You wanted to know what strain along [111] under uniaxial stress brings the density of AlCo (CsCl type) to 6.197 g/cm³, give or take 0.006 g/cm³. I ran PBE calculations in CP2K to find out. We can run at -1, 0, +1 and +2 %, but not at anything in between or beyond those.

At +1 %, the starting point, the result was 6.122 g/cm³.

Because stretching a crystal usually lowers its density, a value that is too low tells you which side of the range to search. I therefore went to -1 % and got 6.199 g/cm³. That falls within the tolerance, so no further runs were needed.